### Tuning the volume per atom of ZrTiSn2O6 (P4/mmm) by pressure

My aim in this section is to find the pressure at which ZrTiSn2O6 (P4/mmm) attains a volume per atom of 12.48 Å³, to within 0.04 Å³. The calculations were done with PET-OMAD-S, using UPET. Calculations are available only at the following settings: 0, 4, 8 and 12 GPa.

I started the search at 0 GPa, where the value comes out as 13.00 Å³. The value so far is too high. Since pressure lowers the volume per atom, I move to 4 GPa, which gives 12.71 Å³. From the last two runs, a linear estimate puts the target at roughly 7.2 GPa. At 8 GPa, the nearest available setting, the result is 12.46 Å³. That is close enough to 12.48 Å³, and the search is complete.